We want the pressure at which the density of Nb (bcc) comes to 9.0 g/cm³, give or take 0.1 g/cm³. Calculations with GFN1-xTB in tblite should tell us. The settings available for runs are 0, 4, 8 and 16 GPa, and only those.

Our first run is at 0 GPa. It comes out at 8.1 g/cm³.
So far the result is too low. We know that pressure raises the density, so that points to 8 GPa as the next setting. It gives 8.6 g/cm³.
The straight line through the two most recent runs hits the target around 14.4 GPa. At 16 GPa, the nearest available setting, we get 9.0 g/cm³.
That result is within the tolerance, which wraps up the search after three runs.